**Search over share of Y replaced by Hf for a target heat capacity at 300 K of YB2 (P6/mmm)**

The target was a heat capacity at 300 K of 16.8 J/(K·mol of atoms), within 0.1 J/(K·mol of atoms), for YB2 (P6/mmm), to be reached by choosing the share of Y replaced by Hf. The calculations were done with PBEsol in Quantum ESPRESSO 7.5. Only 0, 33.3, 66.7 and 100 % were available as settings for the runs.

The first run, at 33.3 %, gave 17.5 J/(K·mol of atoms).
Since the result was too high and a single run did not show the direction, 66.7 % was tried next. The value there was 16.7 J/(K·mol of atoms).
This met the target within the tolerance. In all, two runs were made.
Between the runs, interpolation gave about 62.5 % as the setting for exactly 16.8 J/(K·mol of atoms).